**Silicon-doped crystals screened for maximum gap near the Fermi level**

Among 10 silicon-doped crystals, I searched for one with a maximum gap near the Fermi level of 2.18 eV, within 0.10 eV. The calculations used PBEsol in VASP, one candidate per run.

The distance to the site's neighbours of every candidate is already known from earlier calculations. I have listed them below.

```
candidate    crystal structure                                                               defect  mean distance to neighbours (Å)
Al3BN4                   P-42m  Si-doped, +2.4% biaxial strain in the (001) plane, cell of 32 atoms                             1.74
AlGaO3                      R3                                           Si-doped, cell of 40 atoms                             1.83
Ga2AsP                    P3m1                                           Si-doped, cell of 32 atoms                             2.37
BiVO4                   I4_1/a                                           Si-doped, cell of 24 atoms                             2.13
Al3Ga2SbAs4                R3m                                           Si-doped, cell of 30 atoms                             2.51
MgAlInO4                   R3m                                           Si-doped, cell of 28 atoms                             1.77
AlFeBi2O6                   R3                                           Si-doped, cell of 40 atoms                             1.82
AlInO3                     R32                                           Si-doped, cell of 40 atoms                             1.84
AlGa5As6                    Pm                                           Si-doped, cell of 24 atoms                             2.42
AlBN2                    P-4m2    Si-doped, −1% biaxial strain in the (001) plane, cell of 32 atoms                             1.75
```

Among silicon-doped crystals, a larger distance to the site's neighbours mostly goes with a smaller maximum gap near the Fermi level. That is what earlier results show. It guided my choice here. Si-doped AlGa5As6 came first. Its maximum gap near the Fermi level is 0.39 eV. The value is too low. Next came Si-doped AlInO3, with a smaller distance to the site's neighbours of 1.84 Å. That gives 2.20 eV. This is the one. The search among the crystals stops here.